The question addressed here is at which share of S replaced by Se the formation energy of BaAg2GeS4 (I-42m) comes to -0.767 eV/atom, allowing a deviation of 0.003 eV/atom. Calculations with SevenNet-l3i5, run in SevenNet, are used to answer it. Calculations in this data set can be run only at 0, 25, 50, 75 and 100 %, and no intermediate settings are available.

The search begins at 50 %, where the result is -0.751 eV/atom.
The value is above the target. Since one run alone does not tell in which direction to go, a second one follows at 25 %, giving -0.768 eV/atom.
This is within the tolerance of the target, so the search ended here after two runs.
An interpolation between the runs places the setting for exactly -0.767 eV/atom at about 26.5 %.